Finding the pressure at which TlPbI3 (cubic perovskite) reaches a target effective electron mass

At which pressure does the effective electron mass of TlPbI3 (cubic perovskite) reach 0.139 mₑ, within 0.005 mₑ? We answer this with PBE calculations in Quantum ESPRESSO. Keep in mind that runs exist for 0, 2, 4 and 6 GPa only.

The calculation at 6 GPa comes out at 0.078 mₑ. With 2 GPa, the next run gives 0.136 mₑ. This is the only direction left, because the first run used the last setting at one end of the range and its value was too low. That meets the target of 0.139 mₑ within the tolerance, and the search ends.